Choosing the biaxial strain in the (001) plane that gives FeN (zinc blende) a wanted mean nearest-neighbour distance

The question is at which biaxial strain in the (001) plane the mean nearest-neighbour distance of FeN (zinc blende) reaches 1.8101 Å, within 0.0007 Å. Calculations with PBEsol in VASP answer it. The available settings are limited to -2.4, -1.2, 0, +1.2 and +2.4 %.

The first setting tried is 0 %. The calculation gives 1.8131 Å. The current value is too high. From physics, stretching a crystal usually moves its atoms apart. The search therefore moves to -1.2 %. This run gives 1.8099 Å. This is within the tolerance of the target. The search stops here. Exactly 1.8101 Å would lie at about -1.13 %. This follows from interpolating between the runs.